Finding a crystal with a required formation energy among crystals of three elements

The task is to find, among 11 crystals of three elements, a crystal whose formation energy is −1.409 eV/atom, allowing a deviation of 0.100 eV/atom. We calculate the candidates one after another with PBEsol in VASP 6.6.1. Earlier calculations have already given the mean nearest-neighbour distance of every candidate. These values are collected in the following table.

```
candidate              mean nearest-neighbour distance (Å)
In2Co3Ni (Amm2)                                       2.52
Na2FeO3 (Cmc2_1)                                      1.93
GaAlAs2 (P2/m)                                        2.47
HgPbTe2 (P4/mmm)                                      3.11
ZrSiO4 (P321)                                         1.76
TiAl6Mo (P4/mmm)                                      2.68
TiCoAs (half-Heusler)                                 2.40
Al2HgS4 (spinel)                                      2.43
ZrVN2 (P3m1)                                          2.14
NaAgO2 (C2/m)                                         2.10
TiTl2F6 (P-3m1)                                       2.11
```

Within crystals of three elements, earlier results show that the formation energy is mostly higher when the mean nearest-neighbour distance is larger. This observation guides the choice that follows. The first candidate is TiAl6Mo, with a calculated formation energy of −0.362 eV/atom. The result lies above the target. We therefore turn to TiCoAs, which has a smaller mean nearest-neighbour distance of 2.40 Å, and obtain −0.909 eV/atom. The last two results define a straight line, which reaches the target at a mean nearest-neighbour distance of approximately 2.14 Å. The remaining candidate nearest to this is ZrVN2, with 2.14 Å, and it gives −1.500 eV/atom. This crystal therefore meets the target of −1.409 eV/atom, and the search is complete. It took three runs.